Search over strain along [11-20] under uniaxial stress for a target density of SiGe (wurtzite)

For SiGe (wurtzite), the question is which strain along [11-20] under uniaxial stress gives a density of 4.05 g/cm³ within 0.01 g/cm³. Each run is a PET-OMAD-S calculation in UPET 0.3.1. The answer is limited to the computed settings, which are -4.5, -3, -1.5 and 0 %.

The first run, at 0 %, gives 3.95 g/cm³. The current result is too low, and stretching a crystal usually lowers its density. The search therefore moves to -1.5 %. This gives 3.98 g/cm³. A linear estimate through the last two points gives about -5.0 %, so the next run is at -4.5 %. It yields 4.05 g/cm³. The result lies within the tolerance, and the search stops here.